The aim here is to find the biaxial strain in the (001) plane that gives LiGeBO4 (I-4) a mean nearest-neighbour distance of 1.613 Å, within 0.001 Å. All runs use SevenNet-0, in SevenNet 0.13.0. The available runs are limited to -2.4, -1.2, 0, +1.2 and +2.4 %.

The first setting is −1.2 %. It gives 1.600 Å.

So far the value is too low. It is known that stretching a crystal usually moves its atoms apart. The search therefore moves to +1.2 %, which gives 1.608 Å.

A straight line through the last two points crosses the target at about +2.7 %. The run at +2.4 %, the nearest setting, gives 1.613 Å.

With this, the target is reached. Three runs were needed in total.

All runs described above are collected in the following table. They appear in the order of calculation.

```json
[
  {"strain (%)": -1.2, "mean nearest-neighbour distance (Å)": 1.600},
  {"strain (%)": 1.2, "mean nearest-neighbour distance (Å)": 1.608},
  {"strain (%)": 2.4, "mean nearest-neighbour distance (Å)": 1.613}
]
```